Finding the biaxial strain in the (001) plane at which Al2Ga2BiAs3 (Pm) reaches a given density

For Al2Ga2BiAs3 (Pm), a density of 4.843 g/cm³ is wanted, with a tolerance of 0.010 g/cm³. The biaxial strain in the (001) plane is changed from run to run, and the density is calculated each time with GFN1-xTB in tblite. The choice of settings is limited, since a run can be set up only at -1.5, 0, +1.5 and +3 %.

First, the calculation is run at 0 %, giving 4.934 g/cm³.

The result obtained so far is too high. This can be corrected by using the fact that stretching a crystal usually lowers its density. On that basis +3 % is chosen, giving 4.759 g/cm³.

A straight line through the last two runs reaches the target at about +1.6 %. The nearest setting available is +1.5 %, where 4.842 g/cm³ is obtained.

This is within the tolerance, so the search is complete.